A crystal with the wanted band gap among crystals of space group R-3

The target was a band gap of 1.88 eV, within 0.10 eV. The candidates were 9 crystals of space group R-3. I calculated one at a time, with vdW-DF-cx in SIESTA 5.4.2. These are the volumes per atom from earlier calculations, one per candidate.

| candidate | volume per atom (Å³) |
|---|---|
| MgTiO3 | 10.41 |
| LiBi6Se8 | 27.78 |
| LiVO3 | 9.77 |
| TaPb2BiO6 | 15.11 |
| LiTaO3 | 11.17 |
| TlMo6Se8 | 21.78 |
| LiSbO3 | 11.72 |
| ZrTiTa12 | 17.93 |
| CrCl3 | 21.62 |

Earlier results help here. For crystals of space group R-3, those with a larger volume per atom mostly show a smaller band gap. So the volume per atom guides the search. First up was MgTiO3. The result was 3.62 eV. The result was above the target. So I went to a larger volume per atom and chose ZrTiTa12 (17.93 Å³). That gave 0.00 eV. The last two results, on a straight line, call for a volume per atom near 14.02 Å³. Among the remaining crystals, TaPb2BiO6 is closest with 15.11 Å³. Its result was 1.90 eV. This one fits, so I stopped here.